The aim here is to find the biaxial strain in the (001) plane at which GaInO3 (C2/m) has a band gap of 1.477 eV, give or take 0.020 eV. Each run uses LDA in SIESTA 5.4.2. The structures used here had been relaxed beforehand with a different method, PBEsol. For this, the options are -0.8, 0, +0.8 and +1.6 %, with nothing outside that list.

We start at -0.8 %, which gives 1.587 eV. Run one used an extreme setting, and its value was too high. That leaves settings on one side only, and +0.8 % comes next, giving 1.367 eV.

Using a straight line through the two latest runs, the estimate is about 0.00 %. The nearest setting available is 0 %. Result: 1.481 eV. That falls within tolerance, which finishes the search in three runs.